Which biaxial strain in the (0001) plane yields a volume per atom of 21.14 Å³ (within 0.02 Å³) for Pt4Te3Se4S (P3m1)? We answer with PBE+D3(BJ) calculations in VASP 6.6.1. Only -1.5, -0.75, 0, +0.75 and +1.5 % are available as settings for the runs.

The search begins at 0 %, which gives 20.89 Å³.

We know that stretching a crystal usually gives it more volume. With the current value too low, this points to +1.5 %, which yields 21.13 Å³.

This matches the target 21.14 Å³ within the tolerance, so no further run is needed. The search uses two runs.